## Selection by net spin moment per atom within crystals that contain carbon

Among 9 crystals that contain carbon, a crystal is sought whose net spin moment per atom lies within 0.1 μB of 0.9 μB. The net spin moment per atom is obtained candidate by candidate from r2SCAN calculations in VASP. All calculations start from structures that had previously been relaxed with PBEsol. The table below records the density of states near the Fermi level of the candidates, taken from earlier calculations.

```
candidate    structure  DOS within 0.2 eV of the Fermi level (states/eV per atom)
ZrVSiC             R3m                                                       0.48
Ti4Fe2CN         P-3m1                                                       0.53
GaFe3C           Pm-3m                                                       0.81
Mn3GeC           Pm-3m                                                       0.94
Mn6PtRuC2       P4/mmm                                                       0.72
Ti3Ta3C4          P3m1                                                       0.39
TaMnC            I-4m2                                                       0.60
Mn3In2Ru3C2       P4mm                                                       0.47
FeSbTeC         Pmn2_1                                                       0.56
```

For crystals that contain carbon, a higher density of states near the Fermi level has mostly been accompanied by a larger net spin moment per atom in earlier results. This relation is used to direct the search. The search started from Mn3GeC, for which the calculated net spin moment per atom is 1.5 μB. Since the value exceeds the target, the next candidate was chosen with a lower density of states near the Fermi level. This is Mn6PtRuC2, at 0.72 states/eV per atom, and the result was 1.5 μB. The result lies above the target. Accordingly, Ti4Fe2CN was selected, whose density of states near the Fermi level of 0.53 states/eV per atom is lower. Its calculation yielded 0.3 μB. Joining the last two results by a straight line gives a density of states near the Fermi level of about 0.62 states/eV per atom for the target. Among those left, TaMnC (0.60 states/eV per atom) is nearest, and its result was 0.8 μB. TaMnC, with a result of 0.8 μB, fulfils the target, and the search is complete.